The target is a longitudinal speed of sound of 8.3 km/s for ScN (rock salt), with a tolerance of 0.1 km/s. The setting to be varied is the share of N replaced by C. All runs use MACE-MPA-0 in MACE. Runs are possible at 0, 25, 50, 75 and 100 %, and at no other setting.

We begin at 25 %. The result is 9.2 km/s. This is too high. One run does not show which way to go. A second run is therefore made at 0 %. It gives 9.8 km/s. The value moved away from the target. We therefore turn to 50 %, on the opposite side. The result is 8.8 km/s. Drawing a straight line through the last two points, we expect the target near 75 %. The run at 75 %, the nearest setting, gives 8.2 km/s. That value falls within the tolerance, and the search stops here.